Which of the crystals that contain lithium reaches the wanted formation energy?

We search 12 crystals that contain lithium for one with a formation energy of −2.3680 eV/atom, within 0.1000 eV/atom, and calculate each candidate in turn with LDA in the unnamed code.

Previous calculations supply the volume per atom for all candidates. We list them here.

| candidate | structure | volume per atom (Å³) |
|---|---|---|
| NaLiTaNbO6 | R3 | 10.9 |
| Li8SiO6 | P6_3cm | 8.5 |
| CsLiTaNbO6 | R3m | 12.9 |
| Li2BiAsO6 | P4/m | 10.7 |
| LiNbO2 | P6_3/mmc | 9.1 |
| LiGa2As2 | Cmmm | 17.6 |
| LiTa2AgO6 | R32 | 11.0 |
| Li2TaSbO6 | C2/m | 11.4 |
| Li3PSeS3 | Cm | 19.0 |
| LiAg | P4/mmm | 14.2 |
| LiHf2 | I4/mmm | 19.5 |
| Li2VBiO6 | P4/m | 10.8 |

We choose candidates using a trend from earlier results for crystals that contain lithium: where the volume per atom is larger, the formation energy is mostly higher.

The first candidate is LiHf2, and its formation energy comes out as 0.1487 eV/atom.

We need a lower result, so we take LiTa2AgO6, with a smaller volume per atom of 11.0 Å³. The calculation gives −2.6047 eV/atom.

From the last two points, a straight line gave about 11.7 Å³ for the volume per atom at the target. Li2TaSbO6, with 11.4 Å³, was nearest among those left and gave −2.4254 eV/atom.

That makes this crystal the one we want, and we stop here.